We looked for the pressure that brings the product of resistivity and mean free path of LaTe (rock salt) to 13.4 ×10⁻¹⁶ Ω m², with a tolerance of 0.1 ×10⁻¹⁶ Ω m², using r2SCAN in the unnamed plane-wave code. The calculations could be done at 0, 1.5, 3 and 4.5 GPa only.

At 1.5 GPa, the result is 14.0 ×10⁻¹⁶ Ω m². The result is too high. With only one point the direction is unclear, so we checked 4.5 GPa as well: 13.4 ×10⁻¹⁶ Ω m². That lies within the tolerance of the target, so no more runs are needed.